What strain along [1-100] under uniaxial stress brings the transverse strain of MgZn2BeS4 (R3m) to −0.30 %? We accept anything within 0.07 % and find it with PET-MAD-S 1.6 calculations in UPET. The settings we can run are -2.4, -1.2, +1.2 and +2.4 %, and those are the only ones available to us.

We begin at −1.2 %, which gives 0.34 %. The value so far is too high. We know that a crystal that is stretched in one direction usually shrinks across it, so the next setting should be on the side this points to. That is +1.2 %, and it gives −0.34 %. This result is close enough to the target of −0.30 %, which ends the search. Between the runs, we can interpolate: exactly −0.30 % would come at about +1.06 %.